We seek the biaxial strain in the (001) plane at which TaNb2CN2 (Imm2) has a strain normal to the plane of -1.2 %, to within 0.3 %. The strain normal to the plane is calculated with PBEsol using VASP. Consider only -3, -1.5, +1.5 and +3 %, since runs at any other setting are not possible here.

The first run, at +3 %, gives -2.5 %. The current result is too low. It is known that a crystal that is stretched in a plane usually gets thinner across it. The search therefore moves to -1.5 %, which gives 1.6 %. A straight line through the last two runs reaches the target at about +1.6 %. The nearest available setting is +1.5 %, which gives -1.3 %. Since this agrees with the target -1.2 % within the tolerance, the search stops here.